Using PBEsol in Quantum ESPRESSO, we look for the strain along [001] under uniaxial stress at which the elastic constant C33 of Sc2InN3 (I4/mmm) equals 381.5 GPa to within 8.0 GPa. The choice is limited to -2.4, -1.2, 0, +1.2 and +2.4 %. Runs at other settings are not possible.

The first run, at 0 %, gives 337.1 GPa. Since the result is too low and the direction is not yet known, a second run follows at −2.4 %, giving 427.6 GPa.

Following a straight line through the last two runs leads to roughly −1.2 %. The closest available setting, −1.2 %, yields 380.4 GPa. With this result inside the tolerance, the search is complete. It took three runs in total.